### Target density of SiSn3O8 (Immm): determination of the biaxial strain in the (001) plane

Calculations with PBEsol in VASP 6.6.1 determine the biaxial strain in the (001) plane at which the density of SiSn3O8 (Immm) comes to 6.28 g/cm³, within 0.02 g/cm³. The accessible settings are limited to 0, +0.75, +1.5 and +2.25 %.

The first run, at 0 %, gives 6.40 g/cm³. The value so far is too high. Since stretching a crystal usually lowers its density, the next setting is +0.75 %, which gives 6.33 g/cm³. A straight line through the last two runs reaches the target at about +1.29 %. The nearest available setting, +1.5 %, gives 6.25 g/cm³. No setting meets the tolerance. The target 6.28 g/cm³ lies between the results for +0.75 % and +1.5 %, but neither is close enough. The nearest is +1.5 %, with 6.25 g/cm³. Linear interpolation reaches the target at about +1.22 %.